Looking through crystals that contain tungsten for the required density

The task is to find, among 12 crystals that contain tungsten, a crystal whose density is 17.803 g/cm³ to within 0.400 g/cm³. Each candidate is calculated separately using the unnamed plane-wave code with PBEsol.

The following table lists the known mean atomic mass for each candidate.

| candidate | structure | mean atomic mass (u) |
|---|---|---|
| Ta3W2N5 | P-6m2 | 98 |
| V3WSi2 | Fmm2 | 65 |
| PdPtW | Imm2 | 162 |
| TaVW2 | P4/mmm | 150 |
| NbWC | P3m1 | 96 |
| CoW | R-3m | 121 |
| Ta3W | Fm-3m | 182 |
| TiWO4 | Pmma | 49 |
| MgMnW2O8 | P2 | 48 |
| ZrAlWC | P-6m2 | 79 |
| WTeO6 | R32 | 51 |
| ZrWC | P3m1 | 96 |

Earlier results for crystals that contain tungsten show that those with a higher mean atomic mass mostly have a higher density, and I used this to guide my choice. First I calculated ZrWC, and the density is 11.260 g/cm³. The value is below the target. I therefore chose PdPtW, with its higher mean atomic mass of 162 u, and got 18.181 g/cm³. This is the crystal I was looking for, so the search ends after two runs.